Target: a strain normal to the plane of 1.2 % ± 0.1 % for AlSb (wurtzite). Setting varied: biaxial strain in the (0001) plane. Method: PBE+D4 in CP2K 2026.2. Runs are available only at -2.4, -1.2, +1.2 and +2.4 %.

The first run, at +1.2 %, gives −0.5 %. Because a crystal that is stretched in a plane usually gets thinner across it, a value that is too low calls for a move toward −1.2 %. That run gives 0.6 %. A linear estimate from the last two runs puts the target near −2.5 %. The closest setting available is −2.4 %, and it yields 1.2 %. The value falls inside the tolerance, and the search ends here.